This section describes how I searched 13 crystals that contain tungsten for a shear modulus of 78.7 GPa (within 4.0 GPa), computing the shear modulus for each candidate in turn with PET-OMAD-S in UPET 0.3.1.

Earlier calculations provide the formation energy for each candidate, as listed in the following table.

```
candidate          formation energy (eV/atom)
Ta2NbW3 (Cmmm)                          −0.04
NbW6 (C2/m)                             −0.02
Zr3Ru2WSi3 (Amm2)                       −0.87
TiAlW2 (P4/mmm)                          0.07
ZnPdW6 (P4/mmm)                          0.24
Ti2Al5W (P4/mmm)                        −0.26
W4Si7Ge (Imm2)                          −0.38
Hf6TaWC8 (I4/mmm)                       −0.85
WSiGe (I4mm)                            −0.22
TaWMo3 (Cm)                             −0.06
TiAl6W (P4/mmm)                         −0.28
HfTi2WSi4 (Pm)                          −0.68
VWC (Pmn2_1)                            −0.36
```

In earlier results for crystals that contain tungsten, the ones whose formation energy is higher mostly have a shear modulus that is lower. This trend, which I apply only within crystals that contain tungsten, guided the choice. For the first candidate, NbW6, the calculation gives 107.1 GPa. To bring the result down, I turned to ZnPdW6, which has a higher formation energy of 0.24 eV/atom. Its result is 81.1 GPa. With this result, the crystal meets the target value 78.7 GPa, and no further candidates were needed.